The question is which of 11 crystals that contain lead has a maximum zone-centre phonon frequency without LO shift of 153.1 cm⁻¹, within 20.0 cm⁻¹. The maximum zone-centre phonon frequency without LO shift is calculated for one candidate at a time with LDA in Quantum ESPRESSO.

Earlier calculations give the mean nearest-neighbour distance for every candidate, listed below.

<table>
<tr><th>candidate</th><th>mean nearest-neighbour distance (Å)</th></tr>
<tr><td>CaPb3 (Cu3Au type)</td><td>3.3895</td></tr>
<tr><td>BaPb3 (Cu3Au type)</td><td>3.5118</td></tr>
<tr><td>PbClF (half-Heusler)</td><td>2.7732</td></tr>
<tr><td>BaZr2PbO6 (Cm)</td><td>2.1395</td></tr>
<tr><td>BaZr2PbO6 (Cmmm)</td><td>2.1993</td></tr>
<tr><td>HfPbO3 (cubic perovskite)</td><td>2.2111</td></tr>
<tr><td>CdPbS2 (P-4m2)</td><td>2.5839</td></tr>
<tr><td>CdPb2S3 (P-3m1)</td><td>2.8019</td></tr>
<tr><td>CdPbSe2 (P-4m2)</td><td>2.6919</td></tr>
<tr><td>BaTi2PbO6 (Fm-3m)</td><td>2.1205</td></tr>
<tr><td>Sc3AlPb (Pm-3m)</td><td>2.6995</td></tr>
</table>

Earlier results show that, for crystals that contain lead, those with a larger mean nearest-neighbour distance mostly have a lower maximum zone-centre phonon frequency without LO shift. The choice of candidates follows this. For the first calculation I took BaZr2PbO6 (Cmmm). The result is 778.9 cm⁻¹. This is too high. Going to a larger mean nearest-neighbour distance leads to CaPb3, at 3.3895 Å, which gives 158.0 cm⁻¹. This crystal matches the target within tolerance, which ends the search.